So, for TaNbAs2 (Imm2): which biaxial strain in the (100) plane brings its density to 9.563 g/cm³, to within 0.010 g/cm³? We'll work it out with LAK, using VASP. We can only run it at 0, +0.8, +1.6 and +2.4 %, so those are the settings to pick from.

Our first run is at 0 %, and it comes out at 9.737 g/cm³. The value so far is too high, and we know that stretching a crystal usually lowers its density. That points us to +1.6 %, which gives 9.566 g/cm³. This result meets the target within the tolerance, and with two runs made, we're finished.